Target mean nearest-neighbour distance of MgTi2O5 (Cmcm): scan over biaxial strain in the (001) plane

At which biaxial strain in the (001) plane does the mean nearest-neighbour distance of MgTi2O5 (Cmcm) come to 1.8792 Å, within 0.0020 Å? Runs with PBE in VASP were made to find out. The set of settings was fixed in advance at -2, -1, 0, +1 and +2 %, so runs could be made at these values only.

The first run, at 0 %, gave 1.9000 Å. The next setting, −2 %, was chosen on the side indicated by the fact that stretching a crystal usually moves its atoms apart, as the value so far was too high. It gave 1.8792 Å. With this the target was reached within the tolerance. The search took two runs in total.